We search for the pressure that brings the lattice parameter b of AlB3N4 (Imm2) to 12.9230 Å within 0.0300 Å, using PBE+D3 in CP2K. The setup permits calculations at 0, 0.5, 1 and 2 GPa and at no other settings.

We start at 0 GPa and obtain 13.1274 Å. The current result is too high, and pressure usually shortens the lattice parameters. The search therefore tries 1 GPa next and obtains 12.7335 Å. From the last two runs, a linear estimate gives about 0.52 GPa. The closest setting is 0.5 GPa, and it gives 12.9150 Å. That meets the target of 12.9230 Å within the tolerance, and the search stops.

The table below lists every run described above, in the order we made them.

\begin{tabular}{lr}
\hline
pressure (GPa) & b (Å) \\
\hline
0 & 13.1274 \\
1 & 12.7335 \\
0.5 & 12.9150 \\
\hline
\end{tabular}